Goal: a longitudinal speed of sound of 8.64 km/s ± 0.10 km/s for AlN (wurtzite), by varying the share of Al replaced by Sc. Calculations: PBEsol, VASP. Only the settings 0, 25, 50 and 75 % are available for runs.

Start at 50 %, which gives 9.01 km/s. This is too high. To find the direction, a second run at 0 % gives 10.55 km/s. The last step led away from the target. The other side, at 75 %, gives 8.65 km/s. The result is close enough to 8.64 km/s, so the search is complete after three runs.